Finding the biaxial strain in the (001) plane that gives CeO2 (fluorite) a desired band gap

Suppose we need the band gap of CeO2 (fluorite) to be 1.963 eV, within 0.005 eV. Calculations with PBEsol in VASP tell us which biaxial strain in the (001) plane achieves this. Calculations are available only at the following settings: -1, -0.5, 0, +0.5 and +1 %.

Starting at -1 %, the result is 1.989 eV. Starting at the limit of the range, the first run gave too high a value. The remaining settings all lie on one side of it. Of these, 0 % comes next. Its run gives 1.961 eV. Since this agrees with 1.963 eV within the tolerance, the search is complete after two runs. If exactly 1.963 eV is wanted, interpolation between the runs suggests about -0.071 %.